Among 13 crystals of space group R-3m that contain tellurium, we looked for a crystal with a Fermi velocity of 11.3 ×10⁵ m/s, within 0.2 ×10⁵ m/s. Each candidate was calculated separately with PBEsol in Quantum ESPRESSO 7.5. The table below gives the mean nearest-neighbour distance for each candidate, taken from calculations made earlier.

```json
[
  {"candidate": "MnNiTe2", "mean nearest-neighbour distance (Å)": 2.6816},
  {"candidate": "HgCdTe2", "mean nearest-neighbour distance (Å)": 2.9967},
  {"candidate": "Ag2TeSe", "mean nearest-neighbour distance (Å)": 2.7526},
  {"candidate": "Cd2TeS", "mean nearest-neighbour distance (Å)": 2.7965},
  {"candidate": "Hg2TeSe", "mean nearest-neighbour distance (Å)": 2.8958},
  {"candidate": "GaHgTe2", "mean nearest-neighbour distance (Å)": 2.9081},
  {"candidate": "AgBiTe2", "mean nearest-neighbour distance (Å)": 2.9990},
  {"candidate": "ZnCdTe2", "mean nearest-neighbour distance (Å)": 2.8817},
  {"candidate": "HgPbTe2", "mean nearest-neighbour distance (Å)": 3.0755},
  {"candidate": "ZnGeTe2", "mean nearest-neighbour distance (Å)": 2.8642},
  {"candidate": "BiTe", "mean nearest-neighbour distance (Å)": 3.1971},
  {"candidate": "HgGeTe2", "mean nearest-neighbour distance (Å)": 2.9450},
  {"candidate": "Sc2TeSe", "mean nearest-neighbour distance (Å)": 2.7324}
]
```

Earlier results for crystals of space group R-3m that contain tellurium showed that those with a larger mean nearest-neighbour distance mostly had a higher Fermi velocity, and this guided the choice of candidates.

The search began with Hg2TeSe. Its Fermi velocity was calculated as 6.7 ×10⁵ m/s. The value fell short of the target, so the search turned to a crystal with a larger mean nearest-neighbour distance, BiTe at 3.1971 Å. The result was 11.3 ×10⁵ m/s. This was the crystal we had been looking for, and the search ended there.